The task was to find which of 10 crystals with the zinc-blende structure had a band gap of 1.525 eV, within 0.070 eV. The band gap was calculated with PBEsol in GPAW 26.7.0 for one candidate at a time. Structural relaxation had been carried out earlier with r2SCAN, and the relaxed structures were used as given.

The known mean atomic mass of each candidate is given below.

```
candidate,mean atomic mass (u)
AlSb,74.37
GeC,42.32
CdS,72.23
AuI,161.94
CuI,95.22
BeO,12.51
CdSe,95.69
ZnTe,96.49
CdTe,120.00
MgTe,75.95
```

The choice of the next candidate followed earlier results for crystals with the zinc-blende structure, in which a higher mean atomic mass was mostly accompanied by a smaller band gap.

AlSb was taken first, and its band gap came out at 1.202 eV. With the result too low, we chose GeC, whose mean atomic mass of 42.32 u was lower. Its calculation gave 1.565 eV. With this result close enough to 1.525 eV, the search among the crystals was complete.